Search over share of Sn replaced by Si for SnO2 (rutile). Goal: band gap = 5.247 eV within 0.200 eV. Runs: PBEsol, VASP. Runs are available only at 0, 25, 50, 75 and 100 %.

Run 1, at 0 %: 0.876 eV. Result of the first run is below the target. That run already sat at the limit of the range, so the search can only move one way. 25 % gives 1.389 eV. Continue further, to 50 %: 2.354 eV. Right direction, not far enough. Next at 100 %: 5.318 eV. That meets the tolerance. No further runs needed.